How to pick, from crystals of space group Pm-3m, a crystal with a given longitudinal speed of sound

This search asks which of 9 crystals of space group Pm-3m reaches a longitudinal speed of sound of 5.542 km/s, with a tolerance of 0.080 km/s. The calculations use SevenNet-0 in SevenNet and treat the candidates one by one. We can draw on earlier calculations here, since they give the volume per atom of every candidate. The table that follows summarizes them.

\begin{tabular}{lr}
\hline
candidate & volume per atom (Å³) \\
\hline
Mg3ZnSe4 & 20.67 \\
Zr3VC4 & 12.35 \\
Ca3InO & 23.07 \\
Mn4Co8PbSb3 & 13.70 \\
Ba3InO & 34.08 \\
Sr3InO & 28.33 \\
GaIn3Sb4 & 27.95 \\
Sn4As3P & 24.02 \\
Na3AuO & 19.97 \\
\hline
\end{tabular}

Earlier results for crystals of space group Pm-3m show that those with a larger volume per atom mostly have a lower longitudinal speed of sound, and we can use this to guide our choice.

Our first choice is Sn4As3P. Its longitudinal speed of sound turns out to be 3.625 km/s. Since the result is too low, the next candidate should have a smaller volume per atom. Mn4Co8PbSb3, at 13.70 Å³, gives 4.706 km/s. That falls short of the target, so we move to a smaller volume per atom and calculate Zr3VC4 (12.35 Å³). The result is 8.359 km/s. At this point the search has come to an end without a match. Judging from the results so far and the rule that guided the search, the crystal we are looking for should have a volume per atom between 12.35 Å³ and 13.70 Å³. However, none of the candidates we have not yet tried falls in that range, so there is nothing left to test. The closest result we obtained was that of Mn4Co8PbSb3, at 4.706 km/s, after three runs in total.